The density of states near the Fermi level of crystals of space group R-3m and the search for a wanted value

Among 9 crystals of space group R-3m, the task is to identify a crystal whose density of states near the Fermi level equals 0.315 states/eV per atom within 0.008 states/eV per atom. Each candidate in turn is calculated with PBEsol in VASP 6.6.1. Before these calculations, the structures were relaxed with a different method, r2SCAN.

The mean atomic mass of every candidate is already known and is listed in the following table.

\begin{tabular}{lr}
\hline
candidate & mean atomic mass (u) \\
\hline
Nb3Ru2N5 & 55.09 \\
NaPd4Sb2 & 98.88 \\
CdPbTe2 & 143.70 \\
Ti2Nb3N5 & 44.45 \\
Al2Cu5Rh & 59.33 \\
NaCu4Sb2 & 74.38 \\
NaAu4Sb2 & 150.63 \\
Al2Cu5Pt & 70.85 \\
Al2Cu5Ag & 59.95 \\
\hline
\end{tabular}

Earlier results suggest a useful rule for crystals of space group R-3m: where the mean atomic mass is higher, the density of states near the Fermi level is mostly lower. The search followed this rule in choosing candidates.

1. For Al2Cu5Pt, the first candidate, the density of states near the Fermi level is 0.262 states/eV per atom.
2. This is too low, so a crystal with a lower mean atomic mass is tried next: Nb3Ru2N5, whose mean atomic mass is 55.09 u. It gives 0.317 states/eV per atom.

This crystal therefore meets the target of 0.315 states/eV per atom, and no further candidates need to be examined.